Search for the pressure at which CoPtO2 (R-3m) reaches a set lattice parameter c

Aim: the pressure that brings the lattice parameter c of CoPtO2 (R-3m) to 17.783 Å, within 0.004 Å. Method: PET-MAD-S 1.6 in UPET 0.3.1. The protocol allows runs at 0, 1.5, 3, 4.5 and 6 GPa and at no other settings.

The first run, at 6 GPa, gives 17.730 Å. So far the value is too low. It is known that pressure usually shortens the lattice parameters. I therefore choose 3 GPa as the next setting and obtain 17.771 Å. A straight line through the last two runs reaches the target at about 2.1 GPa. The nearest available setting is 1.5 GPa, which gives 17.793 Å. The search ends without a match. Neighbouring settings 1.5 GPa and 3 GPa bracket the target of 17.783 Å, yet both results stay outside the tolerance. I record 1.5 GPa as the closest, with 17.793 Å, and note that linear interpolation puts the target at about 2.2 GPa.